### Matching a set elastic constant C13 among crystals of space group P4/nmm

The question is which of 13 crystals of space group P4/nmm reaches an elastic constant C13 of 38.7 GPa, within 3.0 GPa. Candidates are calculated one after another using PET-OMAD-S in UPET 0.3.1.

Each candidate and its volume per atom, computed earlier:

\begin{tabular}{lr}
\hline
candidate & volume per atom (Å³) \\
\hline
NaZnP & 18.4 \\
SrZnSbF & 21.1 \\
Cu2As & 13.7 \\
NaLiTe & 24.4 \\
HfRhSiP & 15.3 \\
TiAg & 16.5 \\
HfAgSi2 & 16.2 \\
BaIF & 28.0 \\
CaMgSi & 22.7 \\
HfSiO & 12.8 \\
HfSiS & 16.2 \\
HfSiSe & 17.6 \\
TaPdGe & 16.4 \\
\hline
\end{tabular}

In crystals of space group P4/nmm, volume per atom is a useful guide, since earlier results mostly pair a larger volume per atom with a lower elastic constant C13. First candidate: TaPdGe, with an elastic constant C13 of 109.2 GPa. The value lies above the target. A larger volume per atom is called for, and NaLiTe, at 24.4 Å³, gives 15.1 GPa. The last two results give a linear estimate of about 22.4 Å³ for the volume per atom. Among the remaining crystals CaMgSi is closest, at 22.7 Å³. It gives 28.4 GPa. Linear estimate from the last two results: a volume per atom of about 21.4 Å³. Next is SrZnSbF (21.1 Å³), the closest left, with 39.0 GPa. That matches the target of 38.7 GPa within the tolerance. Search done after four runs.